At which biaxial strain in the (0001) plane does the density of HfSnSe2S2 (P-3m1) reach 6.147 g/cm³, within 0.006 g/cm³? This is answered by calculations with rev-vdW-DF2 in VASP. Runs can be carried out at -1.5, -1, -0.5 and 0 %, and at no other setting.

We begin at 0 %, which yields 6.025 g/cm³. So far the value is too low. It is known that stretching a crystal usually lowers its density. The search therefore moves to -1 %, with the result 6.106 g/cm³. A straight line through the last two runs reaches the target at about -1.51 %. The nearest available setting is -1.5 %, which gives 6.148 g/cm³. The target is reached within the tolerance after three runs, and the search ends here.